Candidates are 8 crystals of space group Cc. Want Debye temperature at 431.75 K, within 8.00 K. PBEsol in GPAW, one at a time. Candidates and their mean atomic mass, known in advance:

```
candidate  mean atomic mass (u)
BaPCl                     67.92
SiGeAs2O                  53.31
AlInO3                    37.96
Al3AsP2                   36.30
HfGeN2O                   59.03
TiGeN2O                   32.90
GaInS3                    56.14
ZnSiS3                    37.93
```

We pick using a trend seen before in crystals of space group Cc. Those with a higher mean atomic mass mostly have a lower Debye temperature. The trend is not assumed beyond crystals of space group Cc.

Started with HfGeN2O. Got 299.11 K. This is below the target, so a crystal with a lower mean atomic mass is next: ZnSiS3, with 37.93 u. It gives 343.26 K. Under target, so lower mean atomic mass next. Candidate TiGeN2O, mean atomic mass 32.90 u. Result: 432.87 K. So this crystal meets the target of 431.75 K. Search finished after three runs.